Controlling the volume per atom of Co3Ni4Pd8Pt (R3m) with the pressure

The question is at which pressure the volume per atom of Co3Ni4Pd8Pt (R3m) reaches 12.557 Å³, within 0.040 Å³. I answered it with PBEsol calculations in the unnamed code. We can run the calculations at 0, 4, 8 and 16 GPa and at no other setting.

I started at 0 GPa, which gives 13.003 Å³. So far the value is too high. The next setting follows from the fact that pressure lowers the volume per atom, which points to 4 GPa. Its result is 12.774 Å³. Linearly, the last two runs point to about 7.8 GPa. The nearest setting is 8 GPa, and the calculation there gives 12.568 Å³. That result is within the tolerance of the target, which ends the search.